Sought is a crystal among 11 crystals that contain scandium whose maximum zone-centre phonon frequency without LO shift lies within 20.00 cm⁻¹ of 348.57 cm⁻¹. Calculations use MACE-MPA-0 in MACE, one candidate after another. From earlier calculations, the candidates have the bulk moduli shown in the table.

```
candidate           bulk modulus (GPa)
Y3ScNi4Sb4 (P-43m)                  99
Y2ScN3 (P-3m1)                     174
ScPbSe2I (I-4m2)                    36
LaScIn2O6 (P-6m2)                  122
Sc4InN5 (R-3m)                     183
SrSc4PbO8 (Amm2)                   129
YSc2InN4 (Pmmm)                    179
Sr2ScTaO6 (Amm2)                   133
ScVSi2 (Pmma)                      109
Sc2CdO4 (spinel)                   132
YSc3In2N6 (Cm)                     166
```

Since earlier results for crystals that contain scandium mostly pair a higher bulk modulus with a higher maximum zone-centre phonon frequency without LO shift, this trend directs the search.

First comes YSc3In2N6. Its maximum zone-centre phonon frequency without LO shift is 571.20 cm⁻¹. Above the target: a lower bulk modulus is needed, and ScVSi2, at 109 GPa, gives 352.72 cm⁻¹. This is the crystal that was looked for, so the search ends here.